Target for CeIn3Cd2Rh (P-4m2): a mean nearest-neighbour distance of 2.878 Å, within 0.001 Å. I change the biaxial strain in the (100) plane and calculate each setting with PBEsol in VASP. My runs have to be done at one of 0, +1, +2 and +3 %.

Run 1 at 0 %: 2.859 Å. Result is too low. From physics, stretching a crystal usually moves its atoms apart. Next I ran +1 %, and it gave 2.865 Å. A straight line through the last two runs reaches the target at about +3.2 %. The nearest setting available is +3 %, which gives 2.878 Å. Good enough: the result is within tolerance, and I made three runs in total.